### Crystals that contain ruthenium: locating a crystal with a chosen formation energy

The goal is a formation energy of -2.60 eV/atom, within 0.10 eV/atom. We test 14 crystals that contain ruthenium one by one, using PBE+U in VASP 6.6.1.

Below, each candidate appears with its known mean atomic mass.

\begin{tabular}{lrr}
\hline
candidate & structure & mean atomic mass (u) \\
\hline
Sr3VRu2O9 & P6\_3/mmc & 44.0 \\
Eu2Mn9Ru3As7 & P-6 & 77.4 \\
Sr3CrRu2O9 & Cmcm & 44.1 \\
Gd3Rh4Ru & Cmcm & 123.1 \\
Eu2RuRe3 & P6\_3/mmc & 160.6 \\
LiGd2RuO6 & P2\_1/c & 51.9 \\
Sr4FeRuO8 & Cmmm & 45.4 \\
Ba3NiRuO7 & I4mm & 57.0 \\
Sr3FeRu2O9 & Cmcm & 44.3 \\
EuRu4P2 & P4\_2/mnm & 88.3 \\
Eu4Sc7Ru4 & Fm-3m & 88.5 \\
Sr2MnRuO6 & I4/m & 42.7 \\
Ba3FeRu2O9 & P6\_3/mmc & 54.3 \\
Gd2Ru3Ge5 & Ibam & 98.1 \\
\hline
\end{tabular}

In earlier results for crystals that contain ruthenium, a higher formation energy mostly comes with a higher mean atomic mass. Candidates are chosen with this in mind.

We start with Ba3FeRu2O9. It gives -2.30 eV/atom.

This is too high, so a crystal with a lower mean atomic mass is next: Sr4FeRuO8, with 45.4 u. It gives -2.58 eV/atom.

It meets the target within the tolerance. The search ends after two runs.